Finding the biaxial strain in the (001) plane that gives LaP (rock salt) a wanted volume per atom

Question: at what biaxial strain in the (001) plane is the volume per atom of LaP (rock salt) equal to 27.7 Å³, within 0.1 Å³? Method: PBE calculations with Quantum ESPRESSO. Only the settings -3, -1.5, 0, +1.5 and +3 % are available for runs.

The search begins at +3 %, which gives 29.1 Å³.
So far the result is too high. We know that stretching a crystal usually gives it more volume, so we move to +1.5 % and get 28.4 Å³.
Draw a straight line through the last two results: it hits the target near 0.0 %. The nearest setting we can use is 0 %, and it gives 27.7 Å³.
This meets the target within the tolerance, and the search ends.